**Picking out one of the crystals that contain antimony with a given minimum direct gap**

Here there are 13 crystals that contain antimony, and the goal is the one whose minimum direct gap comes to 1.469 eV, within 0.090 eV. Each candidate is calculated separately with G0W0@PBE, using ABINIT 10.8.3. All crystal structures had been relaxed with r2SCAN before these calculations were run.

To guide the choice, this is the mean atomic mass of every candidate, already known:

```json
[
  {"candidate": "Al3Sb2As", "structure": "P3m1", "mean atomic mass (u)": 67},
  {"candidate": "Mg3Sb2", "structure": "P-3m1", "mean atomic mass (u)": 63},
  {"candidate": "Na3Sb", "structure": "Fm-3m", "mean atomic mass (u)": 48},
  {"candidate": "Li3Sb", "structure": "Fm-3m", "mean atomic mass (u)": 36},
  {"candidate": "AlGa2Sb3", "structure": "P3m1", "mean atomic mass (u)": 89},
  {"candidate": "K3Sb", "structure": "Fm-3m", "mean atomic mass (u)": 60},
  {"candidate": "Rb3Sb", "structure": "Fm-3m", "mean atomic mass (u)": 95},
  {"candidate": "NaMgSb", "structure": "P4/nmm", "mean atomic mass (u)": 56},
  {"candidate": "BSb", "structure": "zinc blende", "mean atomic mass (u)": 66},
  {"candidate": "KMgSb", "structure": "P4/nmm", "mean atomic mass (u)": 62},
  {"candidate": "CaMg2Sb2", "structure": "P-3m1", "mean atomic mass (u)": 66},
  {"candidate": "KLi2Sb", "structure": "Heusler", "mean atomic mass (u)": 44},
  {"candidate": "AlSb", "structure": "wurtzite", "mean atomic mass (u)": 74}
]
```

So, going by earlier results for crystals that contain antimony, a higher mean atomic mass mostly means a smaller minimum direct gap, and that is how the candidate is chosen.

1. Beginning with Rb3Sb, we get a minimum direct gap of 1.260 eV.
2. We're below the target, so we pick AlGa2Sb3, whose mean atomic mass of 89 u is lower. That gives 0.695 eV.
3. That went the wrong way: AlGa2Sb3 takes us further from the target, which shows the mean atomic mass alone doesn't decide it. We keep going. We're below the target, so we pick AlSb, whose mean atomic mass of 74 u is lower. That gives 1.520 eV.

With that result, close to 1.469 eV, this crystal is the one the search was looking for.